### Searching among films that contain oxygen for a given minimum direct gap

Here we search 14 films that contain oxygen for a minimum direct gap of 2.39 eV, allowing 0.20 eV either way. Every calculation is a PBEsol run in GPAW, made for one candidate before moving on.

We begin with the mean nearest-neighbour distance of each candidate, known from previous calculations and set out below.

| candidate | crystal structure | film | mean nearest-neighbour distance (Å) |
|---|---|---|---|
| GeO2(100) | P4_32_12 | 7.5 Å | 1.76 |
| ZrO2(001) | rutile | 4.8 Å | 1.99 |
| Mg5Zn3Hg2O10(11-20) | – | 8 Å, Hg at the surface | 1.92 |
| ZrTiO4(100) | C2 | 9.7 Å | 1.89 |
| Bi2TeO2(101) | I4/mmm | 11.4 Å | 2.40 |
| LaAgSO(100) | P4/nmm | 8.1 Å | 2.38 |
| SiO2(101) | rutile | 4.5 Å | 1.62 |
| TiSiN2O(010) | Cc | 5.8 Å | 1.69 |
| CdSnO3(001) | Pnma | 5.5 Å | 2.06 |
| ScOF(010) | P2_1/c | 5.1 Å | 1.95 |
| HfSiO4(100) | P-42_1m | 4.5 Å | 1.70 |
| KTlO(010) | C2/m | 5.4 Å | 2.32 |
| CaMoO4(001) | I4_1/a | 8.5 Å | 1.87 |
| BaCaZr2O6(100) | Imm2 | 5.8 Å | 2.07 |

Earlier results for films that contain oxygen show that those with a larger mean nearest-neighbour distance mostly have a smaller minimum direct gap. We use this to guide the choice.

Starting with KTlO(010), the calculation gives 0.77 eV. That is too low, so we turn to a crystal with a smaller mean nearest-neighbour distance: CdSnO3(001), whose mean nearest-neighbour distance is 2.06 Å. It gives 1.11 eV. The target has not been reached, and so the next choice is CaMoO4(001), with a smaller mean nearest-neighbour distance (1.87 Å). This gives 3.37 eV. The straight line through the last pair of results reaches the target at a mean nearest-neighbour distance of about 1.95 Å. We therefore take ScOF(010), whose mean nearest-neighbour distance is 1.95 Å, and find 2.64 eV. From a linear estimate, a mean nearest-neighbour distance of about 1.98 Å should hit the target. Of the remaining crystals, ZrO2(001) is closest at 1.99 Å, and its result is 2.53 eV. With this result we have found the crystal sought, and the search ends.